Which of 11 crystals of two elements has a density of 4.5 g/cm³, within 0.3 g/cm³? To find out, we calculate the density of one candidate after another with PBE in the unnamed code. The mean atomic mass of each candidate is already known and is listed in the following table.

\begin{tabular}{lr}
\hline
candidate & mean atomic mass (u) \\
\hline
GaSb3 (P-6m2) & 108.75 \\
CsNi2 (I4/mmm) & 83.43 \\
AgCl (rock salt) & 71.66 \\
HfPt2 (rutile) & 189.55 \\
Hf3Be (P6\_3/mmc) & 136.12 \\
PdRu4 (P4/mmm) & 102.14 \\
SnP2 (Pnnm) & 60.22 \\
NaFe (CsCl type) & 39.42 \\
BeSe (F-43m) & 43.99 \\
Sr2V (P-3m1) & 75.39 \\
NaTi2 (P6/mmm) & 39.57 \\
\hline
\end{tabular}

Earlier results for crystals of two elements show that those with a higher mean atomic mass mostly have a higher density. This guides the choice of the next candidate.

We start with PdRu4, which gives 8.2 g/cm³.

Since the value is too high, the next candidate is BeSe, with a lower mean atomic mass of 43.99 u. Its result is 3.2 g/cm³.

From a linear estimate through the last two results, the target lies near a mean atomic mass of 59.11 u. The closest remaining candidate is SnP2, at 60.22 u, which gives 4.5 g/cm³.

The search is complete after three runs, with this crystal as the result.